Target: a mean nearest-neighbour distance of 2.8520 Å ± 0.0020 Å for BiAsTeSe2 (single layer). Setting varied: biaxial strain in its plane. Method: PBE, run in SIESTA 5.4.2. Runs are possible only at the following settings: -2, -1, 0, +1 and +2 %.

At +1 % the first run gives 2.8630 Å. So far the value is too high, and stretching a crystal usually moves its atoms apart. Hence the next run uses 0 %. Result: 2.8527 Å. This matches the target of 2.8520 Å within the tolerance, so the search ends after two runs.